Target: a volume per atom of 10.323 Å³ (tolerance 0.020 Å³) for ZrHf2Ti2N5 (Imm2), adjusted through the biaxial strain in the (100) plane. Method: LDA, SIESTA 5.4.2. Calculations are available only at -1.6, -0.8, 0, +0.8 and +1.6 %.

The initial calculation at 0 % yields 10.543 Å³. Because stretching a crystal usually gives it more volume and the present value is too high, setting −0.8 % was taken next. It gave 10.429 Å³. A straight line through the last two runs reaches the target at about −1.54 %. The nearest available setting is −1.6 %, which gives 10.317 Å³. This value lies within the tolerance of the target, and the search stops here.